Tuning the net spin moment per atom of Fe5CoB6 (Amm2) by biaxial strain in the (100) plane

We look for the biaxial strain in the (100) plane that brings the net spin moment per atom of Fe5CoB6 (Amm2) to 0.60 μB, within 0.01 μB, calculating each setting with WC in SIESTA 5.4.2. Structural relaxation was done beforehand, with PBE. Only the settings 0, +1.2, +2.4 and +3.6 % are available, so the search is limited to these values.

Run one is at 0 %. It gives 0.55 μB.

The value from the first run, made at the extreme setting, is too low. With only one direction left, we take +1.2 % next. The result is 0.60 μB. The value lies within the tolerance of the target, so no further runs are needed.